## Search of crystals that contain lithium by band gap

The candidates are 13 crystals that contain lithium. The goal is a band gap of 0.8 eV, within 0.2 eV. We calculate the band gap of one candidate after another, with PBE+D3(BJ) in CP2K 2026.2. The geometries used here were relaxed with another method, PBE.

For every candidate, the mean atomic mass is already available:

```
candidate      structure  mean atomic mass (u)
Li3Bi           P6_3/mmc                  57.4
Li3AsO4           Pmn2_1                  20.0
Li2AuBi            F-43m                 105.0
Na2LiGa3Se3S3       P31m                  49.6
Li6AsPO8              Pm                  17.2
Li3PO4            Pmn2_1                  14.5
LiGe2BiO6         P4/mmm                  45.7
Li4CuAgAs2           R3m                  43.6
Li4CuAgP2            R3m                  32.6
Na3Li3Bi2          P-6m2                  63.5
NaLiCu2O4            P-1                  27.6
Li2Mg               Cmcm                  12.7
Li4CuAgBi2           R3m                  77.1
```

Earlier results for crystals that contain lithium show that a higher mean atomic mass mostly goes with a smaller band gap. We use this to choose.

Li3AsO4 is calculated first. Its band gap is 4.1 eV.

The value is too high. A higher mean atomic mass should help, so we try Li3Bi (57.4 u). It gives 0.4 eV.

Linear estimate for the mean atomic mass: about 53.4 u. Nearest remaining candidate: Na2LiGa3Se3S3, with 49.6 u. Result: 0.9 eV.

So this is the crystal we wanted. It meets 0.8 eV.